## Choosing the biaxial strain in the (001) plane for a wanted mean nearest-neighbour distance of Si3Ge5Sn2 (I-4m2)

Target: a mean nearest-neighbour distance of 2.4933 Å for Si3Ge5Sn2 (I-4m2), within 0.0020 Å. The biaxial strain in the (001) plane is varied in MACE-MPA-0 runs with MACE 0.3.16. The only available settings are -2.4, -1.2, 0, +1.2 and +2.4 %.

At 0 %, the first run gives 2.4725 Å. The value so far is too low. Since stretching a crystal usually moves its atoms apart, the next run uses +1.2 %, which gives 2.4823 Å. A straight line through the last two runs reaches the target at about +2.5 %. The nearest available setting, +2.4 %, gives 2.4926 Å. This meets the target of 2.4933 Å within tolerance, and no further runs are needed.

Below are all runs from this page, in the order they were made.

| strain (%) | mean nearest-neighbour distance (Å) |
|---|---|
| 0 | 2.4725 |
| 1.2 | 2.4823 |
| 2.4 | 2.4926 |